Which of these 8 crystals of space group R-3 has a band gap of 1.314 eV, within 0.200 eV? We find out by calculating one candidate after another with LDA in Quantum ESPRESSO 7.5. From earlier calculations, the formation energy of each candidate is already known:

| candidate | formation energy (eV/atom) |
|---|---|
| LaI3 | −1.83 |
| Hf3CN | −1.26 |
| La2GaInO6 | −2.93 |
| GaAuC2O6 | −1.36 |
| Al2O3 | −3.35 |
| Li2TiMoO6 | −2.69 |
| AuRuC2O6 | −1.05 |
| LiNbO3 | −2.88 |

Earlier results for crystals of space group R-3 show that those with a higher formation energy mostly have a smaller band gap. That guides the choice here. The first crystal calculated is AuRuC2O6. Result: 0.000 eV. Too low. So next a crystal with a lower formation energy: LaI3, whose formation energy is −1.83 eV/atom. It gives 2.668 eV. A linear estimate puts the required formation energy at about −1.43 eV/atom. Among the remaining crystals GaAuC2O6, at −1.36 eV/atom, is nearest. Its result is 1.358 eV. That fits, so the search stops with this crystal after three runs.